Among 11 crystals of four elements, a crystal with an effective electron mass of 2.41 mₑ, within 0.09 mₑ, was sought. Candidates were calculated one after another using mBJ in VASP 6.6.1. The geometries had been relaxed with a different method, PBE, prior to these calculations.

Values of minimum direct gap for each candidate, taken from earlier calculations, were as follows.

| candidate | structure | minimum direct gap (eV) |
|---|---|---|
| Mg2Zn3Te4Se | R3m | 1.77 |
| LaMgScO4 | I4mm | 4.10 |
| ScAl2GaN4 | Pm | 4.43 |
| Mg2TiGeO6 | R3 | 4.44 |
| Al6GaBAs8 | P-42m | 1.79 |
| GaInBN3 | P3m1 | 1.56 |
| Zr2SiGeO8 | Cmm2 | 3.99 |
| ZrSiN2O | Cm | 3.85 |
| Zr2Pb2Se5S | Amm2 | 0.61 |
| Na2TaNbO6 | P4/m | 3.21 |
| Ga6SbAs4P | R3 | 1.08 |

Earlier results for crystals of four elements showed that those with a larger minimum direct gap mostly had a larger effective electron mass. This guided the choice of candidates. The first candidate was Al6GaBAs8, with an effective electron mass of 0.21 mₑ. To bring the value up toward the target, Mg2TiGeO6 was taken next for its larger minimum direct gap of 4.44 eV. The result was 2.44 mₑ. This crystal was accepted as the one sought, which ended the search.